Density of CuSbS2O8 (Pm) as a function of biaxial strain in the (001) plane

Target: a density of 4.131 g/cm³ ± 0.010 g/cm³ for CuSbS2O8 (Pm). Setting varied: biaxial strain in the (001) plane. Method: PBEsol in VASP. Runs are available only at -2.4, -1.6, -0.8 and 0 %.

The search starts at -1.6 %, where the value is 4.159 g/cm³.

The last result is too high. Given that stretching a crystal usually lowers its density, the search continues with 0 %. The result there is 4.055 g/cm³.

A straight line through the last two runs reaches the target at about -1.17 %. The nearest available setting, -0.8 %, gives 4.107 g/cm³.

The available settings do not reach 4.131 g/cm³ within the tolerance. It lies between the results for -1.6 % and -0.8 %, which are neighbours. -0.8 % is nearest, with 4.107 g/cm³. By linear interpolation, the target corresponds to about -1.17 %.